Which of 10 crystals that contain tin had an elastic constant C44 of 61.33 GPa, to within 2.00 GPa, was determined by calculating one candidate at a time with PET-MAD-S 1.6 in UPET. Values of the mean nearest-neighbour distance, taken from earlier calculations, were available for all candidates and are listed below.

<table>
<tr><th>candidate</th><th>structure</th><th>mean nearest-neighbour distance (Å)</th></tr>
<tr><td>Si3GeSn2</td><td>I-4m2</td><td>2.5214</td></tr>
<tr><td>Si3Ge9Sn4</td><td>P3m1</td><td>2.5003</td></tr>
<tr><td>Si5Ge6Sn3</td><td>R3m</td><td>2.4572</td></tr>
<tr><td>Zn2HgSn3P6</td><td>P-4m2</td><td>2.4596</td></tr>
<tr><td>Ge3Sn</td><td>P-4m2</td><td>2.5354</td></tr>
<tr><td>Ag3Sn</td><td>Cu3Au type</td><td>2.9949</td></tr>
<tr><td>CuAgSn</td><td>R-3m</td><td>2.6100</td></tr>
<tr><td>Ba3HfSn2O9</td><td>P-3m1</td><td>2.2403</td></tr>
<tr><td>Al3Pd4Sn</td><td>R3</td><td>2.5972</td></tr>
<tr><td>BaSnNCl</td><td>R3m</td><td>2.6941</td></tr>
</table>

Earlier results for crystals that contain tin had shown that those with a larger mean nearest-neighbour distance mostly had a lower elastic constant C44. This guided the choice of candidates.

The first candidate, BaSnNCl, gave an elastic constant C44 of 10.77 GPa. The value lay below the target. Ba3HfSn2O9, with a smaller mean nearest-neighbour distance of 2.2403 Å, was calculated next and gave 107.45 GPa. A linear estimate through the last two results suggested a mean nearest-neighbour distance near 2.4568 Å. The nearest remaining candidate, Si5Ge6Sn3 at 2.4572 Å, yielded 31.62 GPa. The search ended without a match. From the results so far and the rule that guided the search, the wanted crystal was expected to have a mean nearest-neighbour distance between 2.2403 Å and 2.4572 Å, but none of the untried candidates fell in that range. The closest result was that of Si5Ge6Sn3, at 31.62 GPa.